**Target formation energy among crystals that contain tungsten**

Candidates are taken from 14 crystals that contain tungsten and calculated one by one with SIESTA at the WC level, until one has a formation energy within 0.100 eV/atom of -1.741 eV/atom.

Earlier calculations give the following mean nearest-neighbour distance for each candidate.

| candidate | structure | mean nearest-neighbour distance (Å) |
|---|---|---|
| Ta3Ru5W2 | P4/mmm | 2.71 |
| VWN2 | P3m1 | 1.89 |
| NaWH3O | P-1 | 1.90 |
| NbCo6W | P-6m2 | 2.46 |
| Ta3W2C5 | C2/m | 2.17 |
| WMoS6 | P4mm | 2.21 |
| WSnO5 | I4mm | 1.86 |
| HfWSiGe | Pmmm | 2.65 |
| TaWN | P3m1 | 2.14 |
| W2MoN3 | P-6m2 | 2.17 |
| TiV2WO8 | Pm | 1.91 |
| NiW | P4/mmm | 2.63 |
| W2C | Pbcn | 2.10 |
| HfWO5 | Pmma | 1.92 |

For crystals that contain tungsten, earlier results indicate that the formation energy is mostly higher where the mean nearest-neighbour distance is larger. Candidates are selected accordingly.

The search starts with HfWSiGe, which gives -0.120 eV/atom. The value is too high. TaWN, whose mean nearest-neighbour distance is smaller at 2.14 Å, is calculated next and gives -0.585 eV/atom. Too high. Next candidate with a smaller mean nearest-neighbour distance: WSnO5 (1.86 Å), result -1.707 eV/atom. With -1.707 eV/atom, WSnO5 meets the target of -1.741 eV/atom after three runs.